We searched 12 bismuth-doped crystals that contain tin for a substitution energy of -0.7 eV within 0.1 eV, calculating one candidate at a time with PBEsol in the unnamed plane-wave code.

Earlier calculations give the distance to the site's neighbours of each candidate:

```
candidate   crystal structure                      defect  mean distance to neighbours (Å)
Na3Sn                  I4/mmm  Bi-doped, cell of 32 atoms                           3.3925
MgAu2Sn2Pb                R3m  Bi-doped, cell of 24 atoms                           3.2293
NiCu2SnSe4                I-4  Bi-doped, cell of 32 atoms                           2.7463
LaNiAuSn2                Cmme  Bi-doped, cell of 30 atoms                           2.8152
In3Au2Sn                  R3m  Bi-doped, cell of 24 atoms                           2.9202
Si2Ge3Sn                 P3m1  Bi-doped, cell of 24 atoms                           2.7068
Ge2Sn3                   R-3m  Bi-doped, cell of 30 atoms                           2.8901
RhSn2                  I4/mcm  Bi-doped, cell of 24 atoms                           3.2506
La3SnO3                  C2/m  Bi-doped, cell of 28 atoms                           3.8153
AuPdSn8                  C222  Bi-doped, cell of 30 atoms                           3.0173
MoSiSn                 P3_212  Bi-doped, cell of 27 atoms                           2.8740
Ti5Sn3               P6_3/mcm  Bi-doped, cell of 32 atoms                           2.9380
```

Earlier results for bismuth-doped crystals that contain tin show that those with a larger distance to the site's neighbours mostly have a lower substitution energy, which guides the choice.

For Bi-doped LaNiAuSn2, the first candidate, the result is 0.5 eV.

Since the value is too high, we pick Bi-doped RhSn2 with its larger distance to the site's neighbours (3.2506 Å) and obtain 0.6 eV.

Bi-doped RhSn2 took the value further from the target despite its distance to the site's neighbours, so the rule of thumb has limits here. We continue. Since the value is too high, we pick Bi-doped La3SnO3 with its larger distance to the site's neighbours (3.8153 Å) and obtain -0.7 eV.

The target, -0.7 eV, is met within tolerance, so the search ends with this crystal after three runs.